# Band gap across crystals that contain hydrogen and choice of a crystal with the wanted value

Among 9 crystals that contain hydrogen, one with a band gap of 3.3 eV to within 0.2 eV was sought. Candidates were calculated one at a time with PBE in the unnamed code.

Each candidate's mean nearest-neighbour distance has been obtained in earlier calculations. The values are summarised in the following table.

```
candidate	structure	mean nearest-neighbour distance (Å)
Ba3SrH6Se12N2	P-6	1.92
Fe2P3H3O9	P6_3/m	1.54
LiNbH3O	P-1	1.90
YHO2	Pmn2_1	1.49
YHO	Fddd	2.23
LiH2ClO	Cmcm	1.44
AgHF2	R-3m	1.49
GaHO2	Pnma	1.41
Zr2VCoH6	Amm2	1.79
```

Among crystals that contain hydrogen, a larger mean nearest-neighbour distance has mostly gone with a smaller band gap in earlier results, and the choice of candidates follows this trend. Calculation starts with Zr2VCoH6, which gives 0.0 eV. Since the value is below the target, the next choice is GaHO2, whose mean nearest-neighbour distance is smaller at 1.41 Å. The result is 3.3 eV. Because this result lies within the tolerance, this crystal is the one sought, identified after two runs.